## Finding the strain along [001] under uniaxial stress that gives ZrHf3O8 (P-42m) a target mean nearest-neighbour distance

The study seeks the strain along [001] under uniaxial stress at which ZrHf3O8 (P-42m) has a mean nearest-neighbour distance of 2.0640 Å, within 0.0006 Å. We run PET-OMat-S+D3(BJ) in UPET to find it. Runs are available at -3, -2, -1 and 0 % and at no other setting.

Our first run uses 0 % and returns 2.0598 Å. The opening run at the edge of the range returns a value below the target. That leaves settings on one side only, and -2 % comes next, with a result of 2.0674 Å. The last two runs define a straight line that hits the target at about -1.1 %. We calculate at the nearest available setting, -1 %, which gives 2.0636 Å. With this the search reaches 2.0640 Å within the tolerance and stops.

The next table gives each run from the description above in its original order.

| strain (%) | mean nearest-neighbour distance (Å) |
|---|---|
| 0 | 2.0598 |
| -2 | 2.0674 |
| -1 | 2.0636 |